Among 11 crystals that contain carbon, I searched for one with a band gap of 0.97 eV, to within 0.09 eV, calculating candidates one by one with EV93 in VASP. Before these calculations I relaxed the structures with r2SCAN. The mean atomic mass is already known for every candidate and is listed below.

| candidate | structure | mean atomic mass (u) |
|---|---|---|
| HfSiC2 | P6_3mc | 57.6 |
| MoSi2C3 | P3m1 | 31.4 |
| TiSiC2 | P6_3mc | 25.0 |
| SnC | zinc blende | 65.4 |
| CuBC4N4 | P-43m | 17.8 |
| NbSi2C3 | P3m1 | 30.9 |
| ZrSiC2 | P6_3mc | 35.8 |
| SnC7 | P-43m | 25.3 |
| SiC | R3m | 20.0 |
| WSi2C3 | P3m1 | 46.0 |
| Sn7C | P-43m | 105.4 |

For crystals that contain carbon, earlier results suggest that the band gap is mostly smaller when the mean atomic mass is higher. I pick the next candidate with this in mind.

The first candidate is CuBC4N4, and its band gap comes out as 3.24 eV. To bring the value down I go to a higher mean atomic mass: SnC at 65.4 u gives 0.95 eV. I stopped here, since this crystal fits the target of 0.97 eV.